## Screening crystals that contain tin for a given minimum direct gap

The aim is to find which of 10 crystals that contain tin has a minimum direct gap of 0.9 eV, within 0.1 eV. The minimum direct gap is calculated with BLYP in SIESTA, one candidate at a time. The crystal structures were relaxed beforehand with a different method, PBE. The following table gives the known mean atomic mass of every candidate.

```
candidate    structure  mean atomic mass (u)
MgSn5O6           P3m1                  59.5
NaScSn2O6        I-42m                  40.1
SiSnC2            P3m1                  42.7
Al2GeSnO6           R3                  34.1
SrAl2SnO6           R3                  35.6
HfSn3F10          Pmmm                  51.8
Al2SnPbO6           R3                  47.6
Zr3Sn3N8            R3                  53.0
BaAl2SnO6           R3                  40.6
Sn2Pb3Se3S2       R-3m                 116.0
```

In earlier results for crystals that contain tin, those with a higher mean atomic mass mostly had a smaller minimum direct gap. The search relies on this trend when choosing candidates.

The search begins with Al2SnPbO6, and the calculation gives 2.2 eV.

Because the last result is too high, the search moves to a crystal with a higher mean atomic mass, namely Sn2Pb3Se3S2 (116.0 u). The result is 0.3 eV.

The result lies below the target, so the search turns to MgSn5O6, whose mean atomic mass of 59.5 u is lower. Its calculated value is 1.2 eV.

The search ended without a match. Judging from the results so far and the rule that guided the search, the sought crystal should have a mean atomic mass between 59.5 u and 116.0 u, but none of the untried candidates falls in that range. The closest result, 1.2 eV, belonged to MgSn5O6.